Task: find the biaxial strain in the (001) plane at which the density of SnPb4Se5 (I4/mmm) reaches 8.080 g/cm³, within 0.020 g/cm³. Each run calculates the density with PBEsol in VASP. Each run must use one of the following settings: -0.8, 0, +0.8 and +1.6 %.

The search starts at +0.8 % with a result of 7.852 g/cm³. It is known that stretching a crystal usually lowers its density. As the value so far is too low, 0 % is chosen next and yields 7.968 g/cm³. The last two runs give a linear estimate of about -0.77 %, so the next run is at -0.8 %, the nearest available setting. It gives 8.086 g/cm³. With this result inside the tolerance, the search for 8.080 g/cm³ is complete.